The band gap of BaZr2PbO6 (Pmm2) as a function of strain along [100] under uniaxial stress

The goal is a band gap of 3.45 eV for BaZr2PbO6 (Pmm2), with a tolerance of 0.01 eV. We vary the strain along [100] under uniaxial stress and calculate each case with PBE in Quantum ESPRESSO. The choice is restricted. Runs are possible at -3.6, -2.4, -1.2 and 0 %, and not at values in between.

At 0 %, the starting point, the value comes out as 3.36 eV. The opening run, at one extreme of the settings, fell short of the target. Because of this, only settings on one side are left. We try −1.2 % next and obtain 3.43 eV. Still short of the target, we push on in the same direction. At −3.6 % the value is 3.57 eV. The target lies between the results at −3.6 % and at −1.2 %. So the next run is at −2.4 %, between the two. It gives 3.49 eV. The search ends without a match. The results for −2.4 % and −1.2 % bracket 3.45 eV, yet neither falls within the tolerance. We keep −1.2 % as the closest, at 3.43 eV. A linear estimate places the target near −1.6 %.